### Biaxial strain in the (0001) plane as a means of fixing the maximum zone-centre phonon frequency without LO shift of NaTlO2 (R-3m)

This experiment determines, with PBEsol in VASP 6.6.1, the biaxial strain in the (0001) plane at which NaTlO2 (R-3m) has a maximum zone-centre phonon frequency without LO shift within 1 cm⁻¹ of 438 cm⁻¹. Only the settings -3, -2, -1 and 0 % are available for the calculations.

The first run is made at -1 % and gives 429 cm⁻¹. The value falls short of the target, and one run does not show which way to go, so -3 % is tried next. It gives 446 cm⁻¹. Drawing a straight line through the two latest results puts the target near -2.1 %, so the next run is at -2 %. It gives 438 cm⁻¹. This meets the target of 438 cm⁻¹ within the tolerance, and the search stops here.

The runs described above are listed below in the order in which they were carried out.

```
strain (%)  max. phonon at Γ, no LO shift (cm⁻¹)
-1                                           429
-3                                           446
-2                                           438
```